Search among 14 crystals of four elements for a band gap of 0.9 eV, within 0.1 eV. Method: PBEsol in VASP, one candidate per run.

The table below lists the formation energy of every candidate, taken from earlier calculations.

```
candidate    structure  formation energy (eV/atom)
TaNbSb2As2          Cm                      -0.375
Ti2Ta2Si3Ge         Pm                      -0.428
Cd2Sn2Te3Se       C2/m                      -0.319
ScNbPb2O6         Pmm2                      -2.382
Mg2ZnCd3Te6       P31m                      -0.521
Y3ScNi4Bi4       P-43m                      -0.715
MnAl2CoPt4        R-3m                      -0.554
Mg2ZrTiO6         I4mm                      -2.848
Al2Ga5As5P2        R3m                      -0.366
Ni2Ru2SiGe        P4mm                      -0.292
Ba2MgSO6         Fm-3m                      -2.220
YScSi2O7            C2                      -3.309
InCo3CuAg         P3m1                       0.355
Na3LiNb4N8        R-3m                      -0.947
```

The choice relies on earlier results for crystals of four elements: where the formation energy is higher, the band gap is mostly smaller. Starting with YScSi2O7, the calculation gives 4.7 eV. Above target. Ni2Ru2SiGe, whose formation energy is higher at -0.292 eV/atom, gives 0.0 eV. The last two results, joined by a straight line, place the target near a formation energy of -0.870 eV/atom. Na3LiNb4N8, with -0.947 eV/atom, is closest of those left. Result: 1.0 eV. This crystal matches the target of 0.9 eV. The search ends after three runs.